Finding the biaxial strain in the (10-10) plane that gives V2GaC (P6_3/mmc) the wanted volume per atom

Goal: find the biaxial strain in the (10-10) plane at which V2GaC (P6_3/mmc) has a volume per atom of 11.80 Å³, give or take 0.04 Å³. Method: MACE-MPA-0 in MACE 0.3.16. The runs are limited to the following settings: -2.4, -1.2, 0, +1.2 and +2.4 %.

Run 1 at 0 % comes out at 11.96 Å³. Stretching a crystal usually gives it more volume. Given that the value is too high, −2.4 % is the sensible next setting, and it gives 11.61 Å³. A linear estimate gives about −1.1 %. The closest available setting is −1.2 %, with 11.79 Å³. That meets the target of 11.80 Å³ within the tolerance. The search is finished.